There are 9 crystals that contain silicon to choose from. We look for one with an effective electron mass of 0.68 mₑ, within 0.02 mₑ. The effective electron mass is calculated with GLLB-SC in GPAW, one candidate at a time. The structures used here come from an earlier relaxation with PBE. We start from known values. The table shows the minimum direct gap of each candidate, taken from earlier calculations.

\begin{tabular}{lrr}
\hline
candidate & structure & minimum direct gap (eV) \\
\hline
SiGeN2O & Cm & 5.6 \\
Si4Sn & Cm & 0.8 \\
Si3GeO8 & P2/m & 5.9 \\
Si13Ge3 & Cm & 1.3 \\
ZrSi5N8 & Pm & 4.7 \\
Si4SnC5 & P3m1 & 3.1 \\
HfSi2O6 & C222 & 9.3 \\
SiGePbN4 & Pm & 1.5 \\
SiGeO4 & P2\_1 & 7.1 \\
\hline
\end{tabular}

The choice is guided by earlier results for crystals that contain silicon. In those, the minimum direct gap and the effective electron mass mostly increase together. A larger minimum direct gap therefore points to a larger effective electron mass.

We start with Si13Ge3. The result is 0.28 mₑ. Too low. We move to a larger minimum direct gap and choose SiGeN2O (5.6 eV). The result is 0.46 mₑ. We are below the target. Next is SiGeO4, with a larger minimum direct gap of 7.1 eV. Its result is 0.67 mₑ. The value agrees with 0.68 mₑ within the tolerance. So this crystal is the one we wanted.